At what biaxial strain in the (0001) plane does the minimum direct gap of GaAlAs2 (P3m1) reach 0.86 eV, within 0.02 eV? Calculations with PBEsol in VASP are used to answer this. The available settings are limited to -2, -1, 0, +1 and +2 %.

At 0 %, the first run yields 0.70 eV.

This lies below the target, and the direction is not yet known. The second run, at +1 %, gives 0.59 eV.

A straight line through the last two runs reaches the target at about -1.5 %. The nearest available setting is -1 %, which gives 0.80 eV.

From a linear estimate through the last two points, the target lies at about -1.6 %. The run at the nearest available setting, -2 %, gives 0.87 eV.

With this result inside the tolerance, the search is complete after four runs.